A wanted band gap for ZrHfTi2S8 (Cmm2) by adjusting the biaxial strain in the (001) plane

The question is which biaxial strain in the (001) plane gives ZrHfTi2S8 (Cmm2) a band gap of 0.22 eV, with a tolerance of 0.01 eV. GFN1-xTB calculations in tblite settle it. Only the settings -1, 0, +1 and +2 % are available for calculation, and no values in between can be run.

The search begins at 0 %, with a result of 0.25 eV.

The value is too high. One run gives no direction, so the next run is at +1 %, giving 0.29 eV.

By a straight line through the last two runs, the target lies at about -0.8 %. Taking the nearest setting, -1 %, the result is 0.22 eV.

The target is met at -1 %, with 0.22 eV. That took three runs.